# Screening crystals that contain manganese for a chosen formation energy

Among 11 crystals that contain manganese, find one with a formation energy of -2.657 eV/atom (tolerance 0.100 eV/atom). Calculations: PBEsol in VASP, one candidate per run. The table gives the mean atomic mass, known beforehand for all candidates.

```
candidate           mean atomic mass (u)
MgMn2GaNi4 (R-3m)                  54.83
Mn3TeSe2 (P3m1)                    75.06
Sr2ZrMnO6 (P4/mmm)                 41.74
Rb2LiMnF6 (Fm-3m)                  34.68
LuMnCo (Imma)                      96.28
Hf2MnNi (P4/mmm)                  117.65
Mn3Pt (P6_3/mmc)                   89.97
KMnAgS2 (I-4m2)                    53.21
K2MnF6 (Fm-3m)                     27.46
MnCuPt (P3m1)                     104.52
MnGaFeBi (Pmn2_1)                  97.37
```

Earlier results for crystals that contain manganese show that a higher mean atomic mass mostly goes with a higher formation energy, which guides the choice here. The first candidate is LuMnCo, with a formation energy of -0.191 eV/atom. Above the target. A lower mean atomic mass is tried with Rb2LiMnF6 (34.68 u), which gives -2.726 eV/atom. It matches -2.657 eV/atom, which ends the search after two runs.